This memo covers a search through 9 crystals that contain silicon for an effective hole mass of 1.575 mₑ, with a tolerance of 0.070 mₑ. I run RPBE calculations in SIESTA on one candidate at a time. All structures used here had already been relaxed with PBEsol. The table below lists the minimum direct gap of each candidate from earlier calculations.

| candidate | minimum direct gap (eV) |
|---|---|
| Si11Ge (Cm) | 0.74 |
| Si3GeO8 (P3) | 5.02 |
| Si3CO8 (P3m1) | 5.07 |
| Zr3Si2GeN8 (Pm) | 1.75 |
| Si4PbC5 (P3m1) | 1.41 |
| Si2Ge3Sn (I-4m2) | 0.36 |
| Li4ZrTiSi2O10 (P4mm) | 3.64 |
| HfSiO4 (I4_1/amd) | 5.79 |
| CdCu2SiSe4 (I-4) | 0.77 |

Among crystals that contain silicon, a larger minimum direct gap has mostly gone with a larger effective hole mass in earlier results, so I chose the next candidate on that basis.

The first candidate is CdCu2SiSe4, with an effective hole mass of 0.254 mₑ. The value lies below the target, which points to a larger minimum direct gap. The next candidate is Li4ZrTiSi2O10, with 3.64 eV, and it yields 1.614 mₑ. The result meets the target value 1.575 mₑ, so this is the crystal I was looking for.